At which strain along [001] under uniaxial stress does HfTi2Ta3N6 (Pmm2) attain a uniaxial stress of -2.84 GPa within 0.50 GPa? I address this question with r2SCAN in the unnamed plane-wave code. The settings available to me were -1.5, -0.75, +0.75 and +1.5 %, and I have no results in between.

My first run, at +1.5 %, gives 4.88 GPa.

At this point my result was too high. It is known that more stretching needs more tensile stress, so the next setting I chose was -0.75 %, and it yielded -2.62 GPa. This is close enough to -2.84 GPa to meet the tolerance, and I stopped there.